**Finding the biaxial strain in the (11-20) plane at which GaInAsP (P3m1) reaches a target mean nearest-neighbour distance**

We look for the biaxial strain in the (11-20) plane that brings the mean nearest-neighbour distance of GaInAsP (P3m1) to 2.437 Å (tolerance 0.001 Å), calculating with PET-OMat-S+D3(BJ) in UPET 0.3.1. Calculations can be done at -0.5, 0, +0.5 and +1 % and at no other setting.

The first run, at −0.5 %, gives 2.430 Å. The value so far is too low. Since stretching a crystal usually moves its atoms apart, the next setting to try is +0.5 %. It gives 2.442 Å.

The linear estimate from the last two runs is about +0.08 %. The closest available setting is 0 %, and it gives 2.437 Å. Good enough. The search is finished.